### Biaxial strain in the (100) plane as a control on the density of Fe4O5 (Cmcm)

The study seeks the biaxial strain in the (100) plane at which Fe4O5 (Cmcm) has a density of 5.513 g/cm³, within 0.020 g/cm³. We run PBE in the unnamed plane-wave code to find it. Runs are available at 0, +1.5, +3 and +4.5 % and at no other setting.

At +1.5 %, the first calculation yields 5.415 g/cm³. The value so far is too low. Since stretching a crystal usually lowers its density, the search moves to 0 %, which gives 5.524 g/cm³. The value is close enough to the target, so the search concludes after two runs.